Problem: find the strain along [001] under uniaxial stress for which the volume per atom of Si7Sn3 (I-4m2) equals 24.845 Å³ within a tolerance of 0.010 Å³. Calculations use GFN1-xTB in tblite. Consider only -1.5, -0.75, 0, +0.75 and +1.5 %, since runs at any other setting are not possible here.

We begin at -0.75 % and obtain 24.899 Å³.

The value so far is too high. Since stretching a crystal usually gives it more volume, the next setting is -1.5 %. It gives 24.848 Å³.

The value is accepted. In total, two runs were made.